Here is how I searched 9 crystals of space group Fm-3m that contain chlorine for a lattice parameter a of 9.9071 Å, within 0.0400 Å. The runs used PBE in SIESTA, one candidate at a time. The table lists the mean atomic mass of each candidate. These values were known beforehand.

| candidate | mean atomic mass (u) |
|---|---|
| K2AuSbCl6 | 61.0 |
| K2AuPCl6 | 51.9 |
| K2InAuCl6 | 60.3 |
| Cs2NaLaCl6 | 64.0 |
| K2SnCl6 | 45.5 |
| K2TiCl6 | 37.6 |
| ZrTaCl6 | 60.6 |
| ZrNbCl6 | 49.6 |
| ZrVCl6 | 44.4 |

The choice follows a trend seen for crystals of space group Fm-3m that contain chlorine: where the mean atomic mass is higher, the lattice parameter a is mostly larger too.

The first candidate was Cs2NaLaCl6. Its lattice parameter a came out at 11.1182 Å. The value was too high, so the next candidate needed a lower mean atomic mass. ZrVCl6 has 44.4 u. Its result was 9.8141 Å. Drawing a straight line through the last two points gives a mean atomic mass of roughly 45.8 u. K2SnCl6, at 45.5 u, is the nearest one left. It gave 10.0852 Å. The search came up empty after three runs. For a target of 9.9071 Å, the results and the search rule say the mean atomic mass should lie between 44.4 u and 45.5 u. No untried candidate does. ZrVCl6 was the closest, at 9.8141 Å.